## Screening of crystals that contain silicon for a target estimated Vickers hardness

Which of 10 crystals that contain silicon has an estimated Vickers hardness of 4.8 GPa within 0.5 GPa? To answer this, the estimated Vickers hardness was calculated candidate by candidate using PBEsol in the unnamed plane-wave code. The table below lists the bulk modulus of each candidate as known from earlier calculations.

| candidate | structure | bulk modulus (GPa) |
|---|---|---|
| SiSnC2 | P3m1 | 170.0 |
| SiSn4 | R-3m | 47.2 |
| SiGe3 | P-4m2 | 74.8 |
| SiSn | Pmm2 | 60.0 |
| SiGe | Imm2 | 81.2 |
| Si5Ge6Sn | C2 | 75.2 |
| SiGe5N8 | R-3m | 244.4 |
| Si9Ge2Sn | Cm | 83.1 |
| Si5Ge7Sn2 | Imm2 | 70.1 |
| Si2SnN4 | Pm | 145.5 |

Within crystals that contain silicon, earlier results link a higher bulk modulus to a higher estimated Vickers hardness in most cases. The candidates were chosen on this basis.

Starting with SiSnC2, the estimated Vickers hardness comes out as 17.7 GPa.

This is above the target, so a crystal with a lower bulk modulus was chosen next: SiSn4, whose bulk modulus is 47.2 GPa. It gives 3.6 GPa.

A straight line through the last two results puts the target at a bulk modulus of about 57.7 GPa. Of the remaining candidates, SiSn (60.0 GPa) comes nearest and gives 4.5 GPa.

With this result within the tolerance, the search is complete. It required three runs.